# The basal-plane thermal expansion coefficient at 300 K across crystals that contain potassium and how to hit a target

Using Quantum ESPRESSO with PBEsol, we calculate the basal-plane thermal expansion coefficient at 300 K of 15 crystals that contain potassium one at a time until one comes within 1.0 ×10⁻⁶/K of 13.8 ×10⁻⁶/K. Earlier calculations give the Debye temperature of each candidate, as listed below.

| candidate | structure | elastic Debye temperature (K) |
|---|---|---|
| KYO2 | R-3m | 473.1 |
| KNbS2 | P6_3/mmc | 426.1 |
| KScO2 | R-3m | 605.0 |
| KNbO2 | P6_3/mmc | 601.4 |
| KYS2 | R-3m | 347.5 |
| KLiS | P4/nmm | 366.2 |
| KLaO2 | R-3m | 356.2 |
| KYSe2 | R-3m | 263.8 |
| K2PtCl4 | P4/mmm | 169.6 |
| KHF2 | I4/mcm | 347.5 |
| KLiTe | P4/nmm | 210.4 |
| KTlO2 | R-3m | 285.9 |
| KNaTe | P4/nmm | 183.2 |
| KZnAs | P6_3/mmc | 285.3 |
| KNbO3 | R3m | 450.4 |

For crystals that contain potassium, a higher Debye temperature has mostly gone along with a smaller basal-plane thermal expansion coefficient at 300 K in earlier results. That trend guides which candidate to try.

1. The first candidate is KNbO3, with a basal-plane thermal expansion coefficient at 300 K of 4.1 ×10⁻⁶/K.
2. Since the result is below the target, the next candidate should have a lower Debye temperature. We pick KYS2 (347.5 K), which gives 11.9 ×10⁻⁶/K.
3. The value falls short, so we move to KTlO2, with a lower Debye temperature of 285.9 K, and obtain 12.0 ×10⁻⁶/K.
4. Too low, so a lower Debye temperature is called for. The next choice is KYSe2, at 263.8 K, and it yields 13.4 ×10⁻⁶/K.

So this crystal is the one sought, found in four runs.